Searching hafnium-doped crystals that contain carbon for a target change in volume per atom

Which of 8 hafnium-doped crystals that contain carbon reaches a change in volume per atom of 0.85 % within 0.08 %? I address this with PBE calculations in GPAW 26.7.0, one candidate after another. Earlier calculations give the distance to the site's neighbours for each candidate, as summarised below.

```
candidate  crystal structure                                                             defect  mean distance to neighbours (Å)
Zr2BC                   R-3m                                         Hf-doped, cell of 28 atoms                            2.388
VGaC2                    R3m                                         Hf-doped, cell of 28 atoms                            2.167
YC2                     Immm  Hf-doped, +1% biaxial strain in the (100) plane, cell of 24 atoms                            2.531
ZrTaC2                  R-3m                                         Hf-doped, cell of 28 atoms                            2.319
ZrC                rock salt                                         Hf-doped, cell of 32 atoms                            2.341
TiC                rock salt                                         Hf-doped, cell of 32 atoms                            2.230
TiTaNbC3                P3m1                                         Hf-doped, cell of 24 atoms                            2.260
Ta5NbC6                 P2/m                                         Hf-doped, cell of 24 atoms                            2.276
```

In earlier results for hafnium-doped crystals that contain carbon, candidates with a larger distance to the site's neighbours mostly showed a smaller change in volume per atom. I choose the next candidate accordingly.

1. I start with Hf-doped TiTaNbC3, whose change in volume per atom comes out as 1.86 %.
2. Since the value is too high, the next candidate should have a larger distance to the site's neighbours. I take Hf-doped ZrTaC2 (2.319 Å), which yields −0.18 %.
3. A linear estimate from the last two points gives a distance to the site's neighbours of about 2.289 Å. I therefore calculate Hf-doped Ta5NbC6, with 2.276 Å the closest remaining, and get 0.89 %.

I therefore take this crystal as the one I was looking for, since its result meets the target within the tolerance. In total I made three runs.